The aim is to find the biaxial strain in the (0001) plane at which the density of ZrHf4C5 (R-3m) reaches 11.753 g/cm³, to within 0.020 g/cm³. This is determined from calculations with PET-OMAD-S in UPET. Calculations are available only at -2.25, -1.5, -0.75 and 0 %.

The first run, at −2.25 %, gives 12.005 g/cm³. At this stage the result is too high. It is known that stretching a crystal usually lowers its density, so the search moved to −1.5 %, which gave 11.876 g/cm³. The last two runs, joined by a straight line, reach the target at approximately −0.78 %. The next run is therefore at −0.75 %, which gives 11.755 g/cm³. That is close enough to the target of 11.753 g/cm³, and the search stops after three runs.